At which pressure does the lattice parameter c of AlGa6Sb7 (Imm2) reach 6.06 Å, within 0.01 Å? Calculations with PBEsol in VASP 6.6.1 answer this. We can run at 0, 1.5, 3 and 6 GPa. No other settings are possible.

At 0 GPa, the first run yields 6.11 Å.
The value so far is too high. We know that pressure usually shortens the lattice parameters. This points to 3 GPa as the next setting. It gives 6.01 Å.
Drawing a straight line through the last two results gives about 1.5 GPa. The nearest setting we can use is 1.5 GPa. There the value is 6.06 Å.
This result meets the target. The search stops after three runs.